**Biaxial strain in its plane required for a chosen ionisation energy in VReS4 (single layer)**

At what biaxial strain in its plane does the ionisation energy of VReS4 (single layer) reach 5.35 eV, within 0.01 eV? We answer this with BLYP calculations in Quantum ESPRESSO. All structures were relaxed with r2SCAN before these calculations. The settings open to us are limited to -2, -1, 0, +1 and +2 %.

The run at −2 % comes out at 5.43 eV. Starting from an extreme setting gave a value above the target. That leaves only the settings on one side, and −1 % comes next, at 5.41 eV.

A straight line through the last two runs reaches the target at about +2.0 %. The nearest available setting is +2 %, which gives 5.32 eV. Linearly, the target should lie near +1.0 %. The closest setting available is +1 %, and it gives 5.35 eV. That meets the tolerance, and the search finishes after four runs.